Matching a required Debye temperature within crystals of space group R3 that contain oxygen

Among 10 crystals of space group R3 that contain oxygen, the aim is a Debye temperature of 745.62 K (tolerance 9.00 K). Candidates are calculated one by one using PBEsol in VASP. For all candidates, the mean atomic mass is available beforehand:

| candidate | mean atomic mass (u) |
|---|---|
| HfZn2SnO6 | 52 |
| YScAlInO6 | 37 |
| Al3InO6 | 29 |
| Li2TaBiO6 | 50 |
| LuScAlInO6 | 46 |
| HfZn2GeO6 | 48 |
| Li7NbO6 | 17 |
| HfZn2SiO6 | 43 |
| CaMgSn2O6 | 40 |
| ZnSnBi2O6 | 70 |

Earlier results for crystals of space group R3 that contain oxygen show that a higher mean atomic mass mostly goes with a lower Debye temperature, which guides the choice of candidates.

1. The search begins with HfZn2SiO6. Its calculated Debye temperature is 599.37 K.
2. Too low: the next candidate needs a lower mean atomic mass. Al3InO6, at 29 u, yields 747.74 K.

No further candidates need to be examined, since this crystal meets the tolerance.